The biaxial strain in the (0001) plane needed for a given density of AlInCdO4 (R3m)

This section finds the biaxial strain in the (0001) plane at which the density of AlInCdO4 (R3m) comes to 6.346 g/cm³, within 0.008 g/cm³, using calculations with LDA in CP2K. Calculations are available only at -0.75, 0, +0.75 and +1.5 %.

Starting at 0 %, the result is 6.290 g/cm³. So far the value is too low. It is known that stretching a crystal usually lowers its density, and this points to −0.75 % as the next setting. The calculation there gives 6.344 g/cm³. Since the value is now within the tolerance, no further runs are needed. The search took two runs in all.